# Finding a crystal with the wanted minimum direct gap among crystals of four elements

Goal: find which of 12 crystals of four elements comes to a minimum direct gap of 1.289 eV, within 0.100 eV. I ran HSE06@PBE in GPAW, one candidate after another. Structure relaxation was done earlier with PBE, and I kept those structures here.

This table gives the mean atomic mass of each candidate, known before the search.

| candidate | mean atomic mass (u) |
|---|---|
| Ba2TaBiO6 (I4/m) | 76.06 |
| GaAuGeSe4 (I-4) | 93.60 |
| Bi2Sb2Te5Se (Pm) | 137.85 |
| Mg3Zn2CdTe6 (Pm) | 90.14 |
| Sr2HfPbO6 (P4/m) | 65.69 |
| AlGa5As2P4 (P3m1) | 54.11 |
| Al3GaIn2As6 (Cm) | 69.15 |
| Al2SbAs2P (Cm) | 59.42 |
| SrAl2SnO6 (P-3m1) | 35.63 |
| Al2GaInP4 (P-42m) | 45.30 |
| Ga4InAs4P (Cm) | 72.44 |
| RbLiNb2O6 (R3) | 37.42 |

Earlier results for crystals of four elements show that those with a higher mean atomic mass mostly have a smaller minimum direct gap. I used this to guide the choice. For SrAl2SnO6, the first one I calculated, the minimum direct gap is 2.628 eV. To bring the value down I chose Al2SbAs2P, with a higher mean atomic mass (59.42 u). It gives 1.504 eV. Drawing a straight line through the last two results points to a mean atomic mass near 63.97 u. I ran Sr2HfPbO6, with 65.69 u, and got 3.047 eV. For Sr2HfPbO6 the value went the wrong way despite its mean atomic mass. The rule of thumb does not hold every time, and I carried on. Since the result is above the target, I picked Mg3Zn2CdTe6, with a higher mean atomic mass of 90.14 u. Its result is 1.918 eV. From a linear estimate over the last two runs, the mean atomic mass should be about 103.76 u. The closest remaining candidate is GaAuGeSe4 at 93.60 u, which gives 1.247 eV. This crystal is the match, and the search is finished after five runs.